**Exercise: finding a target effective hole mass among crystals of space group Fm-3m**

Among 10 crystals of space group Fm-3m, which one has an effective hole mass of 3.025 mₑ, to within 0.100 mₑ? Each candidate is calculated in turn with PBE, using SIESTA.

The table below lists the band gap of every candidate, taken from earlier calculations.

```
candidate   band gap (eV)
Ba2ZrTiO6             2.3
Sr2ZrTiO6             2.4
La2ScBiO6             0.4
Ca2ZrTiO6             2.4
LiScAg2Cl6            1.8
Cs2NaBiF6             5.0
BaCaZr2O6             3.1
K2YAuCl6              2.3
K2AuSbCl6             0.3
Ti2SnPbO6             1.3
```

Among crystals of space group Fm-3m, a larger band gap has mostly gone with a larger effective hole mass in earlier results. This helps us decide which candidate to try.

The search begins with Ca2ZrTiO6, for which the result is 1.240 mₑ.

This is too low, so the next candidate should have a larger band gap: BaCaZr2O6, with 3.1 eV. It gives 1.258 mₑ.

Since the value is too low, we try Cs2NaBiF6, whose band gap is larger at 5.0 eV. The result is 5.491 mₑ.

Over three runs, no crystal matched. Taking the results and the search rule together, the band gap of the crystal sought ought to lie between 3.1 eV and 5.0 eV. No candidate left untried has a value in that range, so the search ends here. The best result was 1.258 mₑ, for BaCaZr2O6.